An effective hole mass of 0.69 mₑ, within 0.03 mₑ, is sought among 11 crystals that contain indium. For this purpose, the candidates are calculated individually with VASP at the LAK level. The crystal structures were relaxed beforehand with PBEsol. For each candidate, the minimum direct gap has been obtained in earlier calculations. These values are collected in the table below.

```json
[
  {"candidate": "AlGa6InN8", "structure": "Cm", "minimum direct gap (eV)": 2.31},
  {"candidate": "LiLu4InS8", "structure": "F-43m", "minimum direct gap (eV)": 1.69},
  {"candidate": "In2TeS", "structure": "Pmn2_1", "minimum direct gap (eV)": 1.69},
  {"candidate": "ScInN2", "structure": "R3m", "minimum direct gap (eV)": 2.05},
  {"candidate": "Al2InN3", "structure": "Cc", "minimum direct gap (eV)": 2.90},
  {"candidate": "ScInN2", "structure": "Pmmn", "minimum direct gap (eV)": 2.69},
  {"candidate": "AlIn2AsP2", "structure": "P3m1", "minimum direct gap (eV)": 1.62},
  {"candidate": "YGa2InO6", "structure": "P-3m1", "minimum direct gap (eV)": 3.08},
  {"candidate": "In4As3P", "structure": "R3m", "minimum direct gap (eV)": 0.78},
  {"candidate": "Al2In5As6P", "structure": "Imm2", "minimum direct gap (eV)": 1.24},
  {"candidate": "YGaInN3", "structure": "C2/m", "minimum direct gap (eV)": 1.61}
]
```

Candidates were chosen with reference to earlier results for crystals that contain indium, which show that a larger minimum direct gap mostly goes with a larger effective hole mass.

For YGa2InO6, the first candidate, the effective hole mass is calculated to be 2.07 mₑ.

This result is too high, so a crystal with a smaller minimum direct gap is taken next: YGaInN3, with a minimum direct gap of 1.61 eV. It gives 0.71 mₑ.

This is within the tolerance of the target, 0.69 mₑ, and this crystal is therefore identified as the one sought. The search ended after two runs.